## Dependence of the minimum direct gap of ZrPtGe (half-Heusler) on biaxial strain in the (001) plane

The question addressed here is at which biaxial strain in the (001) plane the minimum direct gap of ZrPtGe (half-Heusler) comes to 1.766 eV within 0.020 eV. Calculations with r2SCAN in VASP provide the answer. Runs can be carried out at -4.5, -3, -1.5 and 0 %, and at no other setting.

At −1.5 %, the initial run gives 2.112 eV.

As the value exceeds the target and the direction of change is not yet known, a further run at −4.5 % is made. It yields 1.775 eV.

This satisfies the tolerance, which concludes the search.